### Mean nearest-neighbour distance across crystals of space group Imm2: search for a target value

Which of 11 crystals of space group Imm2 has a mean nearest-neighbour distance of 2.767 Å, within 0.030 Å? The mean nearest-neighbour distance is calculated with LDA in SIESTA, one candidate at a time. The table below lists the mean atomic mass of each candidate, which is already known.

| candidate | mean atomic mass (u) |
|---|---|
| GaIn2BiSb2 | 125 |
| NbNiPt | 116 |
| NbFeIr2O8 | 55 |
| TiNbIr2O8 | 54 |
| AgAuSn2 | 136 |
| Al4GaN5 | 25 |
| Ga2BP3 | 41 |
| TiMo3S8 | 49 |
| GaIn2Sb2As | 103 |
| Cd3Te2Se | 112 |
| Mg3Se2S | 44 |

The choice is guided by earlier results for crystals of space group Imm2: where the mean atomic mass is higher, the mean nearest-neighbour distance is mostly larger too. With Cd3Te2Se as the starting point, the result is 2.671 Å. Below target, so the search moves to a higher mean atomic mass: GaIn2BiSb2 at 125 u gives 2.752 Å. This crystal is the one sought, matching 2.767 Å. The search ends after two runs.